Calculations with PET-OMat-S in UPET were used to determine at which strain along [1-100] under uniaxial stress the volume per atom of CaSi2 (R-3m) comes to 22.75 Å³, within 0.03 Å³. Runs are available at -2.4, -1.2, 0, +1.2 and +2.4 % and at no other settings, which means the setting in question can only be one of these.

The first run, at 0 %, gives 22.64 Å³. It is known that stretching a crystal usually gives it more volume. With the current value too low, this pointed the search toward +2.4 %, and the run there gave 22.97 Å³. A straight line through the last two runs reaches the target at about +0.8 %, so the nearest available setting, +1.2 %, is taken next and gives 22.81 Å³. The search ended without a setting inside the tolerance. Between the neighbouring settings 0 % and +1.2 %, the results bracket 22.75 Å³, yet both miss it by too much. The closest is +1.2 % with 22.81 Å³, while linear interpolation places the target near +0.8 %.